For AlAs (zinc blende), the minimum direct gap is to be brought to 2.685 eV, within 0.008 eV, by choice of biaxial strain in the (001) plane. Each run is a calculation with G0W0@LDA in ABINIT 10.8.3. The structures used here are those relaxed with r2SCAN. Admissible settings: -3, -2, -1 and 0 %. No intermediate values can be computed.

The search begins at 0 %, where the value is 2.567 eV.
The first run lies at a limit of the range, and its result is too low. Only one direction is left. The run at -1 % gives 2.631 eV.
A line through the last two points meets the target at about -1.8 %. The run at -2 %, the nearest setting, yields 2.682 eV.
The deviation from the target 2.685 eV is within the tolerance. The search ends here.